At which share of In replaced by Ga does the volume per atom of In4AsP3 (Amm2) reach 26.676 Å³, within 0.300 Å³? Calculations with vdW-DF-cx in SIESTA 5.4.2 answer this. The accessible settings are limited to 0, 25, 50, 75 and 100 %.

At 75 %, the first result is 22.831 Å³. Too low. One run gives no direction, so a second is made at 25 %: 25.511 Å³. A straight line through the last two runs reaches the target at about 3 %. The nearest available setting, 0 %, gives 26.881 Å³. The target 26.676 Å³ is met within the tolerance, which ends the search after three runs.